### Gd2SO2 (P-3m1): determination of the biaxial strain in the (11-20) plane that yields a specified band gap

The aim is to find the biaxial strain in the (11-20) plane at which the band gap of Gd2SO2 (P-3m1) reaches 2.774 eV, within 0.010 eV. This is determined by calculations with r2SCAN in VASP. These calculations start from structures relaxed with a different method, PBEsol. The runs are restricted to the settings 0, +0.75, +1.5 and +2.25 %.

The search was started at 0 %, where a value of 2.997 eV was obtained. The first run was made at the extreme end of the available settings, and its result was too high. Only settings on one side therefore remain, and +1.5 % was taken next. It gave 2.850 eV.

A linear estimate from the last two results places the target near +2.28 %. The closest available setting is +2.25 %, which gave 2.768 eV. With this result inside the tolerance, the search was concluded after three runs.

For reference, the runs described above are tabulated below in order of execution.

| strain (%) | band gap (eV) |
|---|---|
| 0 | 2.997 |
| 1.5 | 2.850 |
| 2.25 | 2.768 |